We sought the biaxial strain in its plane at which the work function of TiSnSe2S2 (single layer) reaches 5.841 eV, within 0.008 eV, using PBE calculations in GPAW 26.7.0. For the geometries, we relied on an earlier relaxation with LDA. Within this study, runs can be made at -1, -0.5, 0, +0.5 and +1 % and at no other setting.

Our initial setting of 0 % gives 5.766 eV. This is too low. Since one run does not show which direction to take, a second run was made at +0.5 %, giving 5.802 eV. The linear estimate from the last two runs is about +1.04 %. Choosing the nearest setting, +1 %, gives 5.837 eV. The result agrees with the target of 5.841 eV within the tolerance, so the search stopped here.